# Choice of the share of In replaced by Ga for a given bulk modulus of InAs (zinc blende)

We search for the share of In replaced by Ga that brings the bulk modulus of InAs (zinc blende) to 51.8 GPa ± 0.9 GPa. All runs use SevenNet-0 in SevenNet. Only the settings 0, 25, 50, 75 and 100 % can be used.

The first run, at 25 %, gives 45.8 GPa. This is too low. One run does not show which way to go, so a second run is made at 75 %. It gives 52.3 GPa. The target is met within the tolerance, and the search is complete.